Task: among 10 crystals of space group P2_1/c, find one with a volume per atom of 18.4 Å³, within 0.4 Å³. Method: PBE. Program: VASP 6.6.1. One candidate per run. Known mean atomic mass of the candidates:

| candidate | mean atomic mass (u) |
|---|---|
| WO3 | 57.96 |
| Cr2FeAs12 | 70.59 |
| CsV2AuPt | 125.37 |
| MgBeTe4 | 90.62 |
| BaPbS2 | 102.16 |
| La2MnPdSi2 | 82.56 |
| MgBeS4 | 26.93 |
| La2Co3Si2 | 72.97 |
| Tm3Mn3C | 97.66 |
| MgBeSe4 | 58.20 |

The choice uses a trend seen before in crystals of space group P2_1/c. Crystals of this kind with a higher mean atomic mass mostly have a larger volume per atom.

Start with CsV2AuPt. The run gives 27.0 Å³.

Above the target. Next candidate: La2Co3Si2, with a lower mean atomic mass of 72.97 u. Result: 18.4 Å³.

This crystal meets the target. The search is complete.